Target minimum direct gap 0.478 eV, tolerance 0.030 eV, among 15 crystals of space group Pm. Calculations one candidate at a time, PBE in GPAW. The structures used here were first relaxed with rev-vdW-DF2.

The mean atomic mass is already known for each candidate:

| candidate | mean atomic mass (u) |
|---|---|
| GeSnSeS | 76 |
| Ge2Sn2Se3S | 81 |
| WSiSb2O8 | 49 |
| Ge8TeSe4S3 | 70 |
| Ge2Sn2TeSe3 | 93 |
| PtSnSe3S | 97 |
| WSiP2O8 | 33 |
| MoTeS | 85 |
| Mo4Te5Se3 | 105 |
| Sn8TeSe5S2 | 96 |
| GeBiSbTe4 | 131 |
| Ge3SnS4 | 58 |
| Sn8Te2Se3S3 | 96 |
| Ge3SnSe2S2 | 70 |
| Ge3SnSe4 | 82 |

For crystals of space group Pm, mean atomic mass and minimum direct gap have mostly moved in opposite directions in earlier results: a higher mean atomic mass, a smaller minimum direct gap. Candidates are picked accordingly.

The first candidate, Ge3SnSe4, gives 0.809 eV. The result is too high. The next candidate is PtSnSe3S, with a higher mean atomic mass of 97 u. It gives 0.489 eV. The target was 0.478 eV, and this crystal meets it. Search stopped after two runs.